The question here is at which biaxial strain in the (110) plane the mean nearest-neighbour distance of AlP (zinc blende) reaches 2.358 Å, within 0.001 Å. It is answered with OFR2 calculations in VASP 6.6.1. Calculations for this entry are available only at -1, -0.5, 0, +0.5 and +1 %.

At 0 %, the starting point, the calculation yields 2.366 Å.

So far the result is too high. It is known that stretching a crystal usually moves its atoms apart, so -0.5 % is the natural next step, and it gives 2.358 Å.

The target of 2.358 Å is met at -0.5 %, where the value is 2.358 Å, after two runs in total.